Let's find which biaxial strain in the (010) plane brings the minimum direct gap of Si3GeO8 (P2/m) to 3.57 eV, within 0.03 eV. The calculations use PBEsol in the unnamed code. The set of possible runs is limited to -2, -1, 0, +1 and +2 %.

Our first setting is 0 %, and it gives 3.85 eV. That's over the target, and a single run doesn't show the direction. So we try -2 %, and that gives 4.16 eV.

Using a straight line through the two latest runs, we'd expect the target at about +1.8 %. We run the nearest setting, +2 %, and get 3.59 eV. This is close enough to the target of 3.57 eV, and we can stop.